The search covered 10 crystals of two elements, and the aim was a transverse speed of sound of 1.403 km/s, within 0.100 km/s. The transverse speed of sound was obtained for each candidate in turn with r2SCAN+rVV10 in VASP.

The mean nearest-neighbour distance of each candidate was known from earlier calculations and is listed in the following table.

| candidate | mean nearest-neighbour distance (Å) |
|---|---|
| TaB2 (P6/mmm) | 2.00 |
| CdPt3 (Cu3Au type) | 2.83 |
| YB6 (Pm-3m) | 1.82 |
| ScPt3 (Cu3Au type) | 2.81 |
| SiGe7 (P-43m) | 2.43 |
| FeCo (CsCl type) | 2.45 |
| ScN (rock salt) | 2.25 |
| Tl2Te5 (I4/m) | 2.93 |
| HfRh3 (Cu3Au type) | 2.76 |
| ZrC (rock salt) | 2.35 |

Among crystals of two elements, a larger mean nearest-neighbour distance had mostly gone with a lower transverse speed of sound in earlier results. The choice of candidates followed this trend.

The first candidate was YB6, whose transverse speed of sound came out at 4.820 km/s. Since the result was too high, the search moved to HfRh3, a crystal with a larger mean nearest-neighbour distance of 2.76 Å. Its value was 3.115 km/s. Too high a value led to Tl2Te5, whose mean nearest-neighbour distance of 2.93 Å was larger. The calculation gave 1.426 km/s. The crystal examined last was accordingly the one being looked for.